This entry records a search for the number of layers at which WS2 (P6_3/mmc) attains an electron affinity of 3.626 eV to within 0.008 eV, using HSE06@PBE in GPAW 26.7.0. All structures were first relaxed with r2SCAN+rVV10, and the properties were then calculated on those geometries. For this question the available runs cover 1, 2, 3 and 5 layers only.

The search begins at 1 layer, where the result is 3.540 eV. The opening run sat at the end of the available range and fell short of the target. Only one direction is left to try, so 2 layers follows, with a result of 3.543 eV. Since the target has not yet been reached, the search continues in the same direction to 3 layers, where the result is 3.629 eV. The value is close enough to the target of 3.626 eV, which ends the search after three runs.